At what biaxial strain in the (10-10) plane does the mean nearest-neighbour distance of AlGaAg2O4 (P-6m2) come to 1.9917 Å, within 0.0010 Å? Calculations with PBE in VASP will settle this. The calculations are limited to a fixed set of settings, namely -1.6, -0.8, 0, +0.8 and +1.6 %, and no values in between are available.

The first calculation is done at 0 %. It gives 2.0176 Å. The value so far is too high. Since stretching a crystal usually moves its atoms apart, the next setting should lie on the side this indicates, and so we take −0.8 %, which gives 2.0048 Å.

If we draw a straight line through the last two points, it meets the target near −1.62 %. We take −1.6 %, the closest setting we have, and obtain 1.9922 Å. The result is close enough to the target of 1.9917 Å, and no further runs are needed.